Target: an in-plane stress of -5.986 GPa for CdTiO3 (R-3), within 0.600 GPa. Setting: biaxial strain in the (0001) plane. Method: MACE-MPA-0 in MACE. The available settings are limited to -2, -1, +1 and +2 %.

We start at +1 %, which gives 2.995 GPa. So far the result is too high, and more stretching needs more tensile stress. That points to -2 %, and the run there gives -6.376 GPa. That falls within tolerance, which finishes the search in two runs. An interpolation between the runs puts the exact value of -5.986 GPa at about -1.88 %.